The aim is to find the pressure at which CoRuSi4 (R-3m) attains a mean nearest-neighbour distance of 2.297 Å (tolerance 0.001 Å). Calculations with PBEsol in VASP 6.6.1 are used to answer this. Only the settings 0, 1.5, 3 and 6 GPa are accessible to the calculations.

A first calculation is made at 0 GPa, with the result 2.303 Å. At this stage the result is too high. It is known that pressure usually brings the atoms closer together. The search therefore moves to 3 GPa, where the value is 2.291 Å. The straight line through the previous two results meets the target at about 1.5 GPa. Taking the nearest available setting, 1.5 GPa, the value obtained is 2.297 Å. This lies within the tolerance, and the search ends here.

The table below lists all runs described above, in the order in which they were carried out.

\begin{tabular}{lr}
\hline
pressure (GPa) & mean nearest-neighbour distance (Å) \\
\hline
0 & 2.303 \\
3 & 2.291 \\
1.5 & 2.297 \\
\hline
\end{tabular}